Finding a crystal among crystals of four elements that has the wanted bulk modulus

This entry follows a search through 17 crystals of four elements for a bulk modulus of 129 GPa, within 6 GPa. Each candidate is calculated in turn with PBEsol, using VASP 6.6.1. Earlier calculations give the volume per atom of each candidate, listed below.

```json
[
  {"candidate": "CaZn2SeS2 (Imm2)", "volume per atom (Å³)": 23.2},
  {"candidate": "HfTaCN (P4/mmm)", "volume per atom (Å³)": 11.2},
  {"candidate": "YIn2Cu3O6 (C2/m)", "volume per atom (Å³)": 14.2},
  {"candidate": "GaIn2Cu3O6 (C2/m)", "volume per atom (Å³)": 12.7},
  {"candidate": "NiCuSe2S2 (P2/m)", "volume per atom (Å³)": 16.7},
  {"candidate": "Lu2ScAlO6 (R3)", "volume per atom (Å³)": 11.5},
  {"candidate": "Mg2ZnCdSe4 (R-3m)", "volume per atom (Å³)": 20.4},
  {"candidate": "GaBAsP (R3m)", "volume per atom (Å³)": 16.7},
  {"candidate": "Li2Al3AgTe6 (P31m)", "volume per atom (Å³)": 26.1},
  {"candidate": "Na4SrSe2I2 (P4/mmm)", "volume per atom (Å³)": 34.9},
  {"candidate": "ZrHf3Ni4Sn4 (P-43m)", "volume per atom (Å³)": 18.4},
  {"candidate": "LiCuBrCl (Pm)", "volume per atom (Å³)": 21.0},
  {"candidate": "In2BAsP2 (P3m1)", "volume per atom (Å³)": 21.4},
  {"candidate": "CsKBi2O6 (Fm-3m)", "volume per atom (Å³)": 15.6},
  {"candidate": "K4AgAuP2 (C2/m)", "volume per atom (Å³)": 27.2},
  {"candidate": "B4Sb2AsP (I-42m)", "volume per atom (Å³)": 15.1},
  {"candidate": "GaWBiO6 (P312)", "volume per atom (Å³)": 12.7}
]
```

Among crystals of four elements, a larger volume per atom has mostly gone with a lower bulk modulus in earlier results, and the search uses that as a guide.

1. We start with Mg2ZnCdSe4, which gives 70 GPa.
2. Since that is too low, we pick B4Sb2AsP, whose volume per atom is smaller at 15.1 Å³. Its result is 126 GPa.

That fits, so the search stops with this crystal.